## Finding the biaxial strain in the (11-20) plane that gives InAs (wurtzite) a target mean nearest-neighbour distance

Which biaxial strain in the (11-20) plane gives InAs (wurtzite) a mean nearest-neighbour distance of 2.6257 Å, to within 0.0009 Å? Runs with GFN1-xTB in tblite settle the question. You can run the calculation only at -1, -0.5, 0, +0.5 and +1 %.

The search begins at 0 %, which gives 2.6326 Å. The current value is too high. From physics we know that stretching a crystal usually moves its atoms apart, so -0.5 % is the sensible next choice. It yields 2.6278 Å. Still short of the target, you push on to -1 %. The result is 2.6231 Å. No setting reaches the target of 2.6257 Å. The neighbouring settings -1 % and -0.5 % give results on either side of it, but neither lies within the tolerance. The closer one is -0.5 %, with 2.6278 Å. A straight line between the two results crosses the target at about -0.72 %.